**Determination of the strain along a shortest lattice vector under uniaxial stress that sets the minimum direct gap of B2PN (single layer)**

The aim is to find the strain along a shortest lattice vector under uniaxial stress at which B2PN (single layer) has a minimum direct gap of 2.20 eV, within 0.03 eV. The minimum direct gap is calculated with PBE in CP2K. For this search, runs are limited to -1.6, -0.8, 0, +0.8 and +1.6 %.

Starting point: +0.8 %, with a result of 2.10 eV. Below target. To find the direction, the next run is made at -0.8 %, which gives 1.80 eV.

A straight line through the last two runs reaches the target at about +1.33 %. The nearest available setting is +1.6 %, which gives 2.20 eV. The result matches 2.20 eV within the tolerance. The search ends here.

The table below lists all runs described above in the order in which they were carried out.

```json
[
  {"strain (%)": 0.8, "minimum direct gap (eV)": 2.10},
  {"strain (%)": -0.8, "minimum direct gap (eV)": 1.80},
  {"strain (%)": 1.6, "minimum direct gap (eV)": 2.20}
]
```